Task: find the strain along [100] under uniaxial stress at which Mg2As2O7 (C2/m) has a transverse strain of 0.63 % ± 0.06 %, using PET-OMat-S in UPET. You can run the calculation at -2, -1, +1 and +2 %, but at no other setting.

We start at +2 % and obtain -0.51 %. The current result is too low. Because a crystal that is stretched in one direction usually shrinks across it, the step goes to +1 %. It gives -0.26 %. From a straight line through the last two points, the target lies at about -2.6 %. At -2 %, the nearest available setting, the run gives 0.59 %. That meets the target 0.63 % within the tolerance. Search complete after three runs.